### Search over share of Co replaced by Rh for the wanted net spin moment per atom of Co2CuAg (Cm)

We want the share of Co replaced by Rh at which the net spin moment per atom of Co2CuAg (Cm) comes to 0.700 μB, give or take 0.020 μB, and we are finding it with PBEsol in VASP 6.6.1. We can carry out the calculations at 0, 25, 50 and 75 %, and at no other settings.

Starting from 0 %, we get 0.798 μB.

A value that is too high from the very end of the range narrows things down to one side. Our next run therefore used 25 %, and it returned 0.697 μB. That is within the tolerance, so the search ends here after two runs.